The goal is to find, among 13 crystals that contain silver, a crystal with a Fermi velocity of 3.8 ×10⁵ m/s. A deviation of 0.4 ×10⁵ m/s is accepted. The Fermi velocity of each candidate is computed separately with PBEsol in VASP. Earlier calculations provide one mean nearest-neighbour distance per candidate. The table lists these values.

```json
[
  {"candidate": "FeAgAsCl", "structure": "R3m", "mean nearest-neighbour distance (Å)": 2.39},
  {"candidate": "Ag2Sn", "structure": "antifluorite", "mean nearest-neighbour distance (Å)": 2.77},
  {"candidate": "Ti3Ag", "structure": "I4/mmm", "mean nearest-neighbour distance (Å)": 2.78},
  {"candidate": "CuAgPdSb", "structure": "F-43m", "mean nearest-neighbour distance (Å)": 2.77},
  {"candidate": "AgMo3", "structure": "P2/m", "mean nearest-neighbour distance (Å)": 2.64},
  {"candidate": "Co2NiAg", "structure": "Pmm2", "mean nearest-neighbour distance (Å)": 2.47},
  {"candidate": "ScInAg2", "structure": "Heusler", "mean nearest-neighbour distance (Å)": 2.89},
  {"candidate": "AgMo", "structure": "R-3m", "mean nearest-neighbour distance (Å)": 2.74},
  {"candidate": "MnAlAgPt", "structure": "F-43m", "mean nearest-neighbour distance (Å)": 2.68},
  {"candidate": "MnAgBr2", "structure": "R3m", "mean nearest-neighbour distance (Å)": 2.51},
  {"candidate": "InAg", "structure": "Fd-3m", "mean nearest-neighbour distance (Å)": 2.98},
  {"candidate": "ZrZnAg2", "structure": "Heusler", "mean nearest-neighbour distance (Å)": 2.82},
  {"candidate": "NbAg", "structure": "NiAs type", "mean nearest-neighbour distance (Å)": 2.68}
]
```

Among crystals that contain silver, a larger mean nearest-neighbour distance mostly goes with a higher Fermi velocity. The search uses this rule to choose the next candidate. We start with FeAgAsCl. The calculation gives 2.0 ×10⁵ m/s. This is too low. A crystal with a larger mean nearest-neighbour distance is next: Co2NiAg, with 2.47 Å. It gives 2.4 ×10⁵ m/s. The target is estimated at a mean nearest-neighbour distance of about 2.75 Å by a straight line through the last two points, and AgMo, with 2.74 Å, is the closest remaining choice. It gives 5.9 ×10⁵ m/s. A straight line through the last two results puts the target at a mean nearest-neighbour distance of about 2.58 Å. Of the crystals left, AgMo3 comes nearest with 2.64 Å, and it gives 3.9 ×10⁵ m/s. This crystal meets the requirement. The search ends after four runs.